## Determination of the share of Br replaced by Cl at which BiSBr (Pnma) reaches a target formation energy

The question is at which share of Br replaced by Cl the formation energy of BiSBr (Pnma) equals -0.7533 eV/atom, to within 0.0030 eV/atom. It is answered by PBE+D3(BJ) calculations carried out in ABINIT 10.8.3. Runs are available only at the following settings: 0, 25, 50, 75 and 100 %.

First run: setting 0 %, result -0.7383 eV/atom. The first run used a setting at one end of the available range and gave a value above the target. Only settings on one side remain. The next run uses 50 % and gives -0.7653 eV/atom. A straight line through the two most recent results crosses the target at approximately 28 %. Calculated at 25 %: -0.7513 eV/atom. This is within the tolerance, and the search ends.